This page records a search for the pressure that brings the volume per atom of Zr2Hf2SeS7 (Cm) to 22.784 Å³ (tolerance 0.100 Å³), using r2SCAN as implemented in VASP 6.6.1. Only the following settings can be computed: 0, 2, 4 and 8 GPa.

The value obtained at 8 GPa, the starting point, is 20.826 Å³.

The result up to this point is too low. Given that pressure lowers the volume per atom, the setting 2 GPa is taken next, and it gives 22.827 Å³.

The result is within the tolerance, so no further runs are needed. The search required two runs in total.

By interpolation between the calculated points, the value 22.784 Å³ corresponds to approximately 2.13 GPa.